The question here is at which biaxial strain in the (001) plane the density of ZrHf2TiO8 (I-42m) reaches 7.42 g/cm³, to within 0.02 g/cm³. We answer it with PBE calculations in VASP. Only the settings 0, +1, +2 and +3 % are available for runs.

At 0 %, the first value obtained is 7.74 g/cm³. The current value is too high. It is known that stretching a crystal usually lowers its density, so +2 % is the sensible next step. The run at +2 % gives 7.53 g/cm³.

Drawing a straight line through the last two results puts the target at roughly +3.0 %. We therefore run at +3 %, the closest setting available, and get 7.43 g/cm³. That is within the tolerance, and the search is complete.